**Finding the pressure that gives FeSi (P2_13) a chosen maximum zone-centre phonon frequency without LO shift**

The maximum zone-centre phonon frequency without LO shift of FeSi (P2_13) is to be brought to 506.05 cm⁻¹, within 2.00 cm⁻¹, by a suitable choice of pressure. The calculations use r2SCAN in GPAW. Only the settings 0, 4, 8 and 12 GPa are available for runs.

Starting at 0 GPa, the calculation gives 483.69 cm⁻¹. The search began at the edge of the available settings, where the result came out too low. This leaves one direction open, and the run with 4 GPa gives 495.09 cm⁻¹. Following a straight line through the last two runs, the target lies near 7.8 GPa. The next run uses 8 GPa, the nearest setting, and gives 506.12 cm⁻¹. This is close enough to the target to fall within the tolerance, and the search finishes with three runs.